Using PBE0@PBE in GPAW, we calculate the minimum direct gap of 9 crystals that contain caesium in sequence until one reaches 2.903 eV within 0.200 eV. All structures had been relaxed with r2SCAN prior to these calculations.

The mean atomic mass of each candidate is already known and listed below.

| candidate | mean atomic mass (u) |
|---|---|
| CsCdBr3 (cubic perovskite) | 97 |
| Cs2PtF6 (Fm-3m) | 64 |
| Cs2LiLaF6 (Fm-3m) | 53 |
| CsI (CsCl type) | 130 |
| CsCaF3 (cubic perovskite) | 46 |
| CsRbGe2Br6 (Pm) | 84 |
| Cs2AgBiCl6 (Fm-3m) | 80 |
| CsCaBr3 (P6_3/mmc) | 83 |
| Cs2SnCl6 (Fm-3m) | 66 |

Guided by earlier results for crystals that contain caesium, in which the minimum direct gap is mostly smaller where the mean atomic mass is higher, the search proceeds accordingly.

The search begins with Cs2SnCl6. Its calculated minimum direct gap is 4.793 eV. Too high: the next candidate needs a higher mean atomic mass. CsRbGe2Br6, at 84 u, yields 4.933 eV. CsRbGe2Br6 departs from the rule of thumb, as its result lies further from the target. Factors beyond mean atomic mass play a role. To lower the result, the search moves to a higher mean atomic mass with CsCdBr3 (97 u), which gives 2.935 eV. This crystal meets the target of 2.903 eV within the tolerance, so the search stops here.